Finding a wanted mean nearest-neighbour distance among crystals of space group I4mm

Among 13 crystals of space group I4mm, we look for a mean nearest-neighbour distance of 3.318 Å, give or take 0.020 Å. The candidates are calculated one after another using PBE in VASP 6.6.1.

The candidates and their mean atomic mass, which is known in advance, are as follows.

| candidate | mean atomic mass (u) |
|---|---|
| SrPd2AsP | 81.27 |
| NiWGe | 105.05 |
| TiAlRu | 58.64 |
| In4Tl4I3Br4Cl | 125.79 |
| TaNbSe5 | 95.53 |
| TmFe2SiGe | 76.27 |
| Ti2Cu3IrW2 | 105.78 |
| RbKHgO2 | 71.43 |
| SrCaIrO4 | 54.84 |
| SnAs | 96.82 |
| In2BSbP2 | 70.69 |
| GaBiTeO2 | 87.66 |
| CoNiCu | 60.39 |

Earlier results for crystals of space group I4mm show that those with a higher mean atomic mass mostly have a larger mean nearest-neighbour distance. We use this to guide the choice. We start with Ti2Cu3IrW2, whose mean nearest-neighbour distance comes out as 2.613 Å. Since the result is below the target, we pick a crystal with a higher mean atomic mass, namely In4Tl4I3Br4Cl (125.79 u). It gives 3.319 Å. In4Tl4I3Br4Cl gives 3.319 Å, which meets the target of 3.318 Å. We needed two runs to get there.